Finding the pressure at which RbGeIBr2 (P4/mmm) reaches a target lattice parameter a

The task is to find the pressure at which RbGeIBr2 (P4/mmm) has a lattice parameter a of 5.283 Å, to within 0.020 Å. Calculations with PET-MAD-S 1.6, performed in UPET 0.3.1, provide the answer. Calculations can be carried out only at the following settings: 0, 2, 4 and 8 GPa.

Starting at 0 GPa, the value comes out as 5.502 Å.

The value obtained so far is too high. Since pressure usually shortens the lattice parameters, the next run uses 4 GPa, which gives 5.284 Å. Since this is within the tolerance, the search is complete.